### Locating a target volume per atom for CdPbS2 (P3m1) by varying the pressure

At what pressure does the volume per atom of CdPbS2 (P3m1) come to 27.65 Å³, within a tolerance of 0.10 Å³? This is settled by calculations at the r2SCAN level in VASP. Calculations are, however, available only at 0, 1, 2, 3 and 4 GPa, so the answer must be drawn from these settings alone.

We begin at 0 GPa, which gives 29.95 Å³. Because pressure lowers the volume per atom, a value that is too high indicates which side of the range to explore. The next run, at 1 GPa, yields 29.27 Å³. On a linear estimate, the target should be met at approximately 3.4 GPa. The closest setting on offer is 3 GPa, and there the result is 28.12 Å³. A straight line through the last two runs reaches the target at about 3.8 GPa. The nearest available setting is 4 GPa, which gives 27.61 Å³. As this is within the tolerance of the target, the search is complete, having required four runs in all.